The task here is to find the pressure that brings the lattice parameter b of Al12CuRu (Amm2) to 7.50 Å, with a tolerance of 0.01 Å. The answer comes from calculations with r2SCAN using the unnamed code. Calculations are available only at the following settings: 0, 2.5, 5 and 10 GPa.

Our starting point is 10 GPa, which gives 7.35 Å. The value so far is too low. Since pressure usually shortens the lattice parameters, the next setting should lie on the side this indicates, so we try 2.5 GPa. It gives 7.46 Å.

Taking the last two runs and joining them with a straight line, we expect the target at roughly -0.2 GPa. The closest available setting, 0 GPa, gives 7.50 Å. With this, the target of 7.50 Å is met within the tolerance, and the search is complete.